## Search over biaxial strain in the (001) plane for the mean nearest-neighbour distance of Zr2Ge2SnC (I-4m2)

Looking for the biaxial strain in the (001) plane that gives Zr2Ge2SnC (I-4m2) a mean nearest-neighbour distance of 2.4154 Å (within 0.0020 Å). Using LAK in VASP. We can compute at -4.5, -3, -1.5 and 0 % and at no other settings.

Initial setting −1.5 %. Got 2.4347 Å. The result is too high. From physics, stretching a crystal usually moves its atoms apart. So the search goes to −4.5 %. It gives 2.4167 Å. This is within the tolerance of the target. The search ends.